At which biaxial strain in the (110) plane does the band gap of Sr3HfTi2O9 (P4/mmm) reach 2.247 eV, within 0.005 eV? Calculations with r2SCAN in VASP answer this. Each candidate setting must come from this list: -1.6, -0.8, 0, +0.8 and +1.6 %.

A first calculation at 0 % yields 2.233 eV. That is too low, and one run does not show which way to go, so we try -1.6 %. It gives 2.263 eV. A linear estimate places the target around -0.75 %. We take the nearest setting, -0.8 %, and obtain 2.258 eV. The target of 2.247 eV lies between the results for -0.8 % and 0 %, two neighbouring settings, yet neither result falls within the tolerance. The closer one is -0.8 %, with 2.258 eV. A straight line between the two results reaches the target at about -0.45 %.